To find which of 11 crystals of space group P4mm reaches a formation energy of −2.2449 eV/atom within 0.1000 eV/atom, the candidates are calculated one after another with Quantum ESPRESSO 7.5 at the LDA level.

The following table records the mean atomic mass, already known for every candidate.

```
candidate,mean atomic mass (u)
PdRu2Si3,65.5
TaAlCoRu,92.0
Y6GaPbBC,83.3
ZrTiGe2O6,38.0
Co3Ni3Pt2,92.9
PdIr2Si3,95.9
ZrSnPb2O6,72.0
Na6Cr2BrClO8,27.0
ZrTiPb2O6,64.9
AgAu3PtIr,181.0
ZrTiSn2O6,47.3
```

Among crystals of space group P4mm, earlier results indicate that a higher mean atomic mass mostly goes together with a higher formation energy, which served as a guide in selecting the next candidate.

The first calculation, for ZrTiSn2O6, returns −2.6749 eV/atom. As the result falls short of the target, the search turns to a crystal with a higher mean atomic mass, namely ZrTiPb2O6 (64.9 u), and obtains −2.7283 eV/atom. Against expectation, ZrTiPb2O6 takes the search further from the target, showing that the mean atomic mass does not account for everything. Because the last value is too low, Y6GaPbBC is chosen next for its higher mean atomic mass of 83.3 u, yielding −0.4840 eV/atom. Joining the last two results by a straight line suggests a mean atomic mass near 68.9 u. The nearest remaining candidate is ZrSnPb2O6, with 72.0 u, for which the result is −2.2519 eV/atom. This value matches the target of −2.2449 eV/atom within the tolerance, so this crystal is the one sought.